## Searching over pressure for a target lattice parameter a in Al3As2P (Imm2)

Our question: at what pressure does the lattice parameter a of Al3As2P (Imm2) reach 3.9470 Å, within 0.0050 Å? We answer it with PBE calculations in VASP. The answer must come from the settings we can actually run. Those are 0, 1.5, 3 and 6 GPa, and only those.

We begin with a run at 0 GPa. It returns 4.0007 Å. So far the value is too high. Since pressure usually shortens the lattice parameters, the search moves to 3 GPa. That run gives 3.9503 Å. The result lies within the tolerance. The search is over after two runs.